The question was which of 8 crystals that contain nitrogen came to a density of 8.697 g/cm³, within 0.200 g/cm³. Candidates were calculated one after the other with B1WC in VASP. Known beforehand, the mean atomic mass of each candidate is listed below.

| candidate | mean atomic mass (u) |
|---|---|
| TiZnN2 (P3m1) | 35.32 |
| HfZnN2 (P3m1) | 67.97 |
| ZrZnN2 (P3m1) | 46.15 |
| MgZrN2 (R-3m) | 35.89 |
| InN (zinc blende) | 64.41 |
| MgTiN2 (R-3m) | 25.05 |
| ScN (zinc blende) | 29.48 |
| ScInN2 (P-4m2) | 46.95 |

Guide for the choice: in earlier results for crystals that contain nitrogen, those with a higher mean atomic mass mostly also had a higher density.

Run 1 was on ZrZnN2. The density came to 6.368 g/cm³. To bring the value up toward the target, a higher mean atomic mass was tried: HfZnN2, at 67.97 u, which gave 9.592 g/cm³. A straight line through the last two results put the target at a mean atomic mass of about 61.91 u. Of those left, InN came nearest (64.41 u) and gave 7.025 g/cm³. The search ended without a match. The results so far and the rule guiding the search indicated that the wanted crystal should have a mean atomic mass between 64.41 u and 67.97 u, but none of the untried candidates fell in that range. The closest result was that of HfZnN2, at 9.592 g/cm³.